### Picking a crystal by its band gap: a look at crystals that contain aluminium

The search is for one of 9 crystals that contain aluminium with a band gap of 1.0 eV, give or take 0.1 eV. Each candidate is calculated in turn with G0W0@PBE in VASP. These calculations start from structures that had already been relaxed with another method, PBE.

Here is the known mean atomic mass for each candidate:

| candidate | mean atomic mass (u) |
|---|---|
| Al5Sb2As3 (C2) | 60 |
| NaAlS2 (P3m1) | 29 |
| AlGaIn2P4 (P-4m2) | 56 |
| Al3InAs4 (P-43m) | 62 |
| GaAlN2 (I-42d) | 31 |
| Al3InSb2AsP (Pmm2) | 68 |
| ScAl3N4 (Pm) | 23 |
| LaAlO3 (cubic perovskite) | 43 |
| AlGa3P4 (P-43m) | 45 |

Earlier results for crystals that contain aluminium offer a useful guide: those with a higher mean atomic mass mostly have a smaller band gap.

First up is AlGaIn2P4, and its band gap is 1.8 eV. That is too high, so the next pick has a higher mean atomic mass: Al3InSb2AsP, at 68 u. It gives 1.0 eV. This crystal fits the target of 1.0 eV, and the search ends here.